# Screening crystals of space group Pn-3m by elastic constant C12: a guide for beginners

The task is to pick out, from 10 crystals of space group Pn-3m, one that has an elastic constant C12 of 32.8 GPa within 4.0 GPa. We calculate the elastic constant C12 for a single candidate at a time with MACE-MPA-0, run in MACE. The table below lists the formation energy of all candidates, taken from calculations done earlier.

```
candidate  formation energy (eV/atom)
Rb3LiO2                        -0.936
Na2O                           -1.047
In2O                           -0.542
Ru2Si3Ge                       -0.188
Cu2O                           -0.489
Ni2Si3Ge                       -0.275
K3LiO2                         -1.075
Pd2Si3Ge                       -0.156
Hg3P2                           0.452
Ag2O                           -0.181
```

To choose among the candidates, we rely on earlier results for crystals of space group Pn-3m. In those, a higher formation energy has mostly been accompanied by a higher elastic constant C12. For Cu2O, the first candidate, the result is 107.3 GPa. The result is too high. Following our rule, we turn to K3LiO2, which has a lower formation energy of -1.075 eV/atom, and obtain 6.7 GPa. From a linear estimate based on the last two results, the target lies at a formation energy of about -0.923 eV/atom. Among those left, Rb3LiO2 is nearest (-0.936 eV/atom) and gives 4.8 GPa. Contrary to the rule, Rb3LiO2 takes us further from the target. Clearly the formation energy alone does not decide the outcome, so we carry on. Since the result is too low, the next candidate should have a higher formation energy. In2O, at -0.542 eV/atom, gives 35.5 GPa. So this is the crystal we were looking for, with a result close enough to 32.8 GPa. The search took four runs.